**TaNbAs2 (Imm2): finding the biaxial strain in the (001) plane that gives the wanted density**

We want the density of TaNbAs2 (Imm2) to be 10.03 g/cm³, give or take 0.02 g/cm³. The setting we change is the biaxial strain in the (001) plane. Each run is a PET-OMat-S calculation in UPET. Pick from -2.4, -1.2, 0, +1.2 and +2.4 %. Those are the only settings we can run.

At +1.2 %, the first run gives 9.79 g/cm³.

The last value was too low. Since stretching a crystal usually lowers its density, the right move is toward -1.2 %. The result there is 10.03 g/cm³. This is close enough to the target of 10.03 g/cm³, and we stop after two runs.